Biaxial strain in the (001) plane as a control on the volume per atom of TiPtSiGe (Pmc2_1)

Using LAK in VASP, we look for the biaxial strain in the (001) plane that brings the volume per atom of TiPtSiGe (Pmc2_1) to 16.728 Å³, allowing a tolerance of 0.040 Å³. Calculations are available only at the following settings: 0, +1.5, +3 and +4.5 %.

The first run, at 0 %, gives 16.475 Å³.

The current value is too low, and the physics offers a clear guide here: stretching a crystal usually gives it more volume. Following this, the search turns to +3 %, where the value is 16.985 Å³.

Fitting a straight line to the last two results gives an estimate of about +1.5 %. The nearest available choice is +1.5 %, where the calculation returns 16.728 Å³.

With the result now inside the tolerance, the search ends. It required three runs in all.